Using UPET with PET-MAD-S 1.6+D3(BJ), we calculate the density of 13 crystals that contain vanadium one by one until one comes to 3.868 g/cm³, within 0.100 g/cm³. For every candidate, the mean atomic mass is known beforehand and given below.

| candidate | mean atomic mass (u) |
|---|---|
| V2AuSbO7 (C2) | 48.42 |
| BiVO4 (I4_1/a) | 53.99 |
| VBS4 (I-4) | 31.67 |
| TaVSe5 (Pm) | 89.54 |
| CaNbVO6 (Cm) | 31.10 |
| TaVCdO6 (Cm) | 48.92 |
| TaVCdO6 (P-1) | 48.92 |
| V4AlGaBi2O16 (P1) | 40.60 |
| TaVO5 (I4mm) | 44.56 |
| CaV2O6 (Fm-3m) | 26.44 |
| VAgO3 (Fd-3m) | 41.36 |
| LuYV2O8 (I-4m2) | 41.15 |
| SrV2O6 (Fm-3m) | 31.72 |

For crystals that contain vanadium, earlier results link a higher mean atomic mass to a higher density in most cases. Candidates are picked with this in mind.

We begin with TaVO5, which gives 4.396 g/cm³.

Too high. The next choice is V4AlGaBi2O16, whose mean atomic mass of 40.60 u is lower, and its result is 5.966 g/cm³.

V4AlGaBi2O16 did not follow the expected trend: its result lies further from the target. Other factors besides the mean atomic mass matter, and the search continues. To bring the value down, the next candidate has a lower mean atomic mass. This is CaV2O6 at 26.44 u, giving 3.918 g/cm³.

This crystal falls within the tolerance and is therefore the match. The search took three runs.